Runs with LDA in VASP 6.6.1 were made to find the biaxial strain in the (001) plane at which NdZnSbO (P4/nmm) had a volume per atom of 19.38 Å³, within 0.02 Å³. Only the settings -1.5, -0.75, 0, +0.75 and +1.5 % were available for the runs.

The search began at 0 %, which gave 19.14 Å³. The current value was too low, and stretching a crystal usually gives it more volume. Accordingly, +0.75 % was chosen as the next setting. Its run gave 19.26 Å³. Following a straight line through the last two points, the target was expected at about +1.50 %. The next run, at +1.5 %, gave 19.38 Å³. This was within the tolerance of the target, and the search ended after three runs.